r2SCAN calculations in VASP 6.6.1 are used to find the biaxial strain in the (001) plane at which AlFe (CsCl type) has a maximum atomic spin moment of 2.134 μB, to within 0.010 μB. Before the calculations, each structure was relaxed using PBE. Runs are limited to -0.8, 0, +0.8 and +1.6 %.

Initial setting 0 % gives 1.981 μB.
This is too low, but one point gives no direction. Trying +1.6 %, which gives 2.129 μB.
This meets the target within the tolerance, and no further runs are needed.